**Which biaxial strain in the (0001) plane gives GaFe3O6 (R3) the wanted mean nearest-neighbour distance**

The question is at which biaxial strain in the (0001) plane the mean nearest-neighbour distance of GaFe3O6 (R3) reaches 1.9973 Å, within 0.0010 Å. I answered it with MACE-MPA-0 calculations in MACE. Runs are possible only at -1, -0.5, 0, +0.5 and +1 %.

Run one, at 0 %: 1.9872 Å. The value so far is too low. Since stretching a crystal usually moves its atoms apart, the next run was +0.5 %, which gave 1.9919 Å.

A linear estimate through the last two runs gives about +1.07 %. +1 % is the nearest setting there, with 1.9971 Å. This lies within the tolerance of the target, which ends the search.